# Fe3Co (Cmmm): setting the volume per atom by adjusting the strain along [010] under uniaxial stress

You wanted to know what strain along [010] under uniaxial stress brings the volume per atom of Fe3Co (Cmmm) to 11.501 Å³, give or take 0.010 Å³. I ran MEAM calculations in LAMMPS to find out. Bear in mind that the only settings available for runs are -3, -1.5, 0, +1.5 and +3 %.

At 0 %, the starting point, the result was 11.564 Å³. Because stretching a crystal usually gives it more volume, a value that is too high tells you which side of the range to search. I therefore went to -3 % and got 11.450 Å³. A straight line through the last two runs reaches the target at about -1.7 %. The nearest available setting is -1.5 %, which gave 11.500 Å³. That falls within the tolerance, so no further runs were needed.